Here the task is to find the pressure that brings the density of CdPbS2 (Cm) to 6.85 g/cm³, with a tolerance of 0.01 g/cm³. The runs are done with rev-vdW-DF2 in VASP. I can only run the calculation at 0, 0.5, 1 and 1.5 GPa, so I will restrict the search to these settings.

At 0 GPa I obtain 6.68 g/cm³.

I have a value that is too low. Because pressure raises the density, the next setting to try is 0.5 GPa, and it yields 6.77 g/cm³.

Drawing a straight line through the last two results, I expect the target near 0.94 GPa. I take the closest available setting, 1 GPa, and get 6.85 g/cm³.

That is within the tolerance, so I stop here.